# Search over pressure for a chosen density of Ru3Mo2 (P3m1)

Question: at which pressure does the density of Ru3Mo2 (P3m1) reach 11.64 g/cm³, within 0.02 g/cm³? Answered with MACE-MPA-0 calculations in MACE. The available settings are 0, 4, 8 and 12 GPa, and no runs can be made at other values.

Initial setting 0 GPa gives 11.23 g/cm³.

The value so far is too low. Since pressure raises the density, the next setting is 4 GPa, which gives 11.38 g/cm³.

The last two points put the target near 10.9 GPa on a straight line. Run at 12 GPa, the nearest available, gives 11.64 g/cm³.

This is within the tolerance, so the search ends.